### Matching a target elastic constant C33 within a set of crystals that contain silicon

In this protocol the elastic constant C33 of 11 crystals that contain silicon is calculated one crystal after the other with PET-OMat-S in UPET until one of them reaches 365.14 GPa within 10.00 GPa. For each candidate, the mean nearest-neighbour distance is already known from previous calculations, as the table shows.

| candidate | structure | mean nearest-neighbour distance (Å) |
|---|---|---|
| Co2IrRuSi8 | R3m | 2.361 |
| Ti3Co3Si2Ge | P-6 | 2.425 |
| Pt4SiGe | P-6m2 | 2.545 |
| Hf4TiSi2GeO16 | P-4m2 | 1.781 |
| Zr2Si3C5 | P3m1 | 1.971 |
| CoIrRuSi6 | I4mm | 2.386 |
| Si11C | R3 | 2.172 |
| Si5Ge5Pb2 | P3m1 | 2.457 |
| CoNiRu2Si8 | R3m | 2.372 |
| MgSiP2 | I-42d | 2.337 |
| Ni7IrSi4 | P-3m1 | 2.344 |

For crystals that contain silicon, earlier results indicate that a larger mean nearest-neighbour distance mostly comes with a lower elastic constant C33, so the next candidate is picked accordingly.

We begin with MgSiP2, and the calculation gives 75.04 GPa.

The result is below the target, so we continue with Hf4TiSi2GeO16, a candidate with a smaller mean nearest-neighbour distance (1.781 Å), and obtain 428.49 GPa.

From the last two results on a straight line, the target lies at about 1.881 Å in mean nearest-neighbour distance. The run on Zr2Si3C5 (1.971 Å) gives 365.65 GPa.

This crystal thus meets the target within the tolerance, which concludes the search after three runs.